The aim is to find which of 13 crystals of three elements has a volume per atom of 15.7 Å³ to within 0.8 Å³. Candidates are taken one at a time and calculated with PBEsol in the unnamed code.

Below are the candidates together with their known mean atomic mass.

```
candidate             mean atomic mass (u)
NiGeC (half-Heusler)                    48
Ti2ZnSn (Pmmm)                          70
Cd2SeS (R-3m)                           84
Cd5Se4S (R3m)                           91
CuAuPd (P2/m)                          122
In2BiBr (Imm2)                         130
Ti2CdSi (Pmmm)                          59
YCoNi (Imma)                            69
Mg5ZnO6 (P4/mmm)                        24
Ba5Br8Cl2 (P4/n)                        93
CaZrSi2 (Amm2)                          47
CaSeO4 (Cmcm)                           31
BaAgBi (P6_3/mmc)                      151
```

To choose among the candidates, we relied on a trend seen in earlier results for crystals of three elements: a higher mean atomic mass mostly comes with a larger volume per atom.

The search begins with In2BiBr. Its volume per atom is 30.1 Å³.

Too high, so we move to a lower mean atomic mass. The candidate Ti2CdSi has 59 u and gives 16.0 Å³.

This crystal therefore meets the requirement, which completes the search after two runs.